The question is at which biaxial strain in the (001) plane the strain normal to the plane of AlInCu2O4 (C2/m) reaches 0.608 %, within 0.090 %. Calculations with r2SCAN in the unnamed plane-wave code answer it. Calculations can be performed at -1, -0.5, +0.5 and +1 % and at no other setting.

A first run at +1 % gives −0.832 %.
Status: the value is too low. Known relation: a crystal that is stretched in a plane usually gets thinner across it. Next setting: +0.5 %. Result: −0.419 %.
The last change helped but fell short. The next setting, −0.5 %, lies further in the same direction. It gives 0.424 %.
The result moved toward the target but did not reach it. So the search continues to −1 %. It gives 0.856 %.
The settings −1 % and −0.5 % are neighbours in the range. The target of 0.608 % lies between their results. Neither result is within the tolerance. The closer one is −0.5 %, with 0.424 %. A straight line between the two results reaches the target at about −0.71 %.